### Tuning the maximum zone-centre phonon frequency without LO shift of Zr4HfO10 (I4/m) by biaxial strain in the (100) plane

We looked for the biaxial strain in the (100) plane at which Zr4HfO10 (I4/m) has a maximum zone-centre phonon frequency without LO shift of 615 cm⁻¹, to within 1 cm⁻¹, using SevenNet-l3i5 in SevenNet. Calculations could be set up at 0, +0.5, +1 and +1.5 % and at no other settings.

The search began at +1.5 %. The result was 611 cm⁻¹. After the first run at the end of the range gave too low a value, the only settings left were on one side of it. We ran +0.5 % next. The result was 619 cm⁻¹. Drawing a straight line through the last two results put the target near +1.00 %. The closest setting we could use was +1 %. It gave 615 cm⁻¹. The search ended at +1 %, where the value of 615 cm⁻¹ met the target.

The following table lists the runs in the order in which they were done.

\begin{tabular}{lr}
\hline
strain (\%) & max. phonon at Γ, no LO shift (cm⁻¹) \\
\hline
1.5 & 611 \\
0.5 & 619 \\
1 & 615 \\
\hline
\end{tabular}